### Finding the pressure that gives CoNi2B3 (C2/m) a chosen volume per atom

At which pressure does the volume per atom of CoNi2B3 (C2/m) reach 7.499 Å³ within 0.007 Å³? Determined by calculations with LDA in CP2K. Runs are possible only at 0, 1.5, 3 and 6 GPa.

Starting at 0 GPa, the result is 7.533 Å³. Current value: too high. Because pressure lowers the volume per atom, the search moves to 3 GPa and obtains 7.464 Å³. The last two runs, joined by a straight line, put the target near 1.5 GPa. At 1.5 GPa, the closest setting available: 7.498 Å³. That matches 7.499 Å³ within tolerance, and the search stops here, after three runs.